# Controlling the volume per atom of LaAsO4 (I4_1/amd) through the pressure

The question addressed here was at which pressure the volume per atom of LaAsO4 (I4_1/amd) would equal 14.62 Å³ to within 0.08 Å³. It was answered with PET-OMat-S+D3(BJ) calculations in UPET. The grid of settings comprised 0, 4, 8, 12 and 16 GPa only.

At 12 GPa, the initial calculation yielded 13.85 Å³.

The result was too low. It is known that pressure lowers the volume per atom. The search therefore moved to 4 GPa, and this run gave 14.59 Å³.

The value was within the tolerance, and the search was complete after two runs.